### Screening crystals of the Cu3Au type by lattice parameter a

Calculations with LDA in GPAW, made for one candidate at a time, are to find which of 12 crystals of the Cu3Au type has a lattice parameter a of 4.67 Å, within 0.03 Å. The mean atomic mass of each candidate is already known and is listed below.

```
candidate  mean atomic mass (u)
TiPd3                     91.78
YPd3                     102.04
AgRh3                    104.15
Cd3Ni                     98.98
CaTl3                    163.30
Hg3Sb                    180.88
Ga3Rh                     78.02
ScNi3                     55.26
Ti3Hg                     86.05
YSn3                     111.26
LaPb3                    190.13
Ag3Sn                    110.58
```

Previous results for crystals of the Cu3Au type show mean atomic mass and lattice parameter a rising mostly together, those with a higher mean atomic mass having a larger lattice parameter a. This guides the selection.

The search starts with Ti3Hg, which gives 4.04 Å. Since the value is too low, CaTl3 is chosen next for its higher mean atomic mass of 163.30 u. It yields 4.68 Å. With this result the search is complete after two runs, and this crystal is the one sought.